Target: a density of 3.260 g/cm³ for SiC (R3m), with a tolerance of 0.010 g/cm³. We vary the biaxial strain in the (11-20) plane and calculate each case with PET-OMat-S in UPET 0.3.1. Any run has to use one of -2, -1, 0, +1 and +2 %. Settings in between are not available.

At 0 % the result is 3.176 g/cm³. The value so far is too low. Since stretching a crystal usually lowers its density, the next setting to try is -2 %, and it gives 3.282 g/cm³. The runs at -2 % and 0 % enclose the target. A run at -1 %, between them, gives 3.229 g/cm³. Between -2 % and -1 %, which are neighbours, the result passes through 3.260 g/cm³. Still, neither run is within the tolerance. We report -2 % as the closest, at 3.282 g/cm³. A straight line between the two points gives about -1.6 % for the target.